The task is to find which of 11 crystals with the Heusler structure that contain tin has a Fermi velocity of 1.90 ×10⁵ m/s, within 0.30 ×10⁵ m/s. The Fermi velocity is calculated for one candidate at a time with LDA in SIESTA.

The table below collects the volume per atom of all candidates, as obtained in earlier calculations.

```
candidate  volume per atom (Å³)
FeOs2Sn                  14.591
NiCu2Sn                  13.022
Li2CdSn                  17.143
MnNi2Sn                  12.752
FeRu2Sn                  14.343
TiNi2Sn                  13.322
Au2PdSn                  17.148
LiAg2Sn                  17.016
CoCu2Sn                  12.956
Co2NiSn                  12.186
NiAg2Sn                  15.939
```

The choice of candidate follows a trend from earlier results for crystals with the Heusler structure that contain tin: where the volume per atom is larger, the Fermi velocity is mostly higher as well. First calculated is NiCu2Sn. Its Fermi velocity comes out as 7.66 ×10⁵ m/s. The result lies above the target. Next is MnNi2Sn, whose volume per atom of 12.752 Å³ is smaller, and the calculation gives 4.16 ×10⁵ m/s. Too high. The next candidate, Co2NiSn, has a smaller volume per atom of 12.186 Å³ and gives 1.96 ×10⁵ m/s. That is within the tolerance, which ends the search with this crystal.